The question is this. At which thickness of a film with (001) faces does the density of states near the Fermi level of LaTiGe2 (Cmcm) reach 1.261 states/eV per atom, within 0.020 states/eV per atom? Calculations with PBEsol in the unnamed plane-wave code will answer it. The choice of setting is limited. A run can be made at 4.1, 6.2, 8.3 and 10.4 Å only.

The first run, at 4.1 Å, gives 1.406 states/eV per atom. The value from the first run is too high. That run used the outermost setting, so nothing lies further in that direction. We therefore turn to 6.2 Å, and obtain 1.255 states/eV per atom. The target of 1.261 states/eV per atom is thus met. The search required two runs.